## Selection from crystals of space group R3m by maximum zone-centre phonon frequency without LO shift

This search targets a maximum zone-centre phonon frequency without LO shift of 351 cm⁻¹, within 20 cm⁻¹, among 12 crystals of space group R3m. Each candidate is calculated separately with PBEsol in the unnamed plane-wave code.

Earlier calculations give the bulk modulus of each candidate:

| candidate | bulk modulus (GPa) |
|---|---|
| ZrHfN2 | 197.9 |
| HfVWC2 | 253.5 |
| GaIn6P7 | 68.3 |
| InBAsP | 82.6 |
| Ca2ClF3 | 50.9 |
| Ga7Sb6As | 53.5 |
| ZnSe | 64.9 |
| HfNbC | 183.0 |
| CuGeAsS | 78.3 |
| VWC2 | 241.2 |
| Zn3Hg2SeS4 | 66.3 |
| AlIn6Sb4P3 | 51.7 |

The choice of the next candidate follows a trend seen in earlier results for crystals of space group R3m: a higher bulk modulus mostly accompanies a higher maximum zone-centre phonon frequency without LO shift.

The search begins with Zn3Hg2SeS4. Its calculated maximum zone-centre phonon frequency without LO shift is 330 cm⁻¹.

The value is too low. Next comes CuGeAsS, with a higher bulk modulus of 78.3 GPa, giving 364 cm⁻¹.

No further candidates need to be examined, since this crystal meets the tolerance.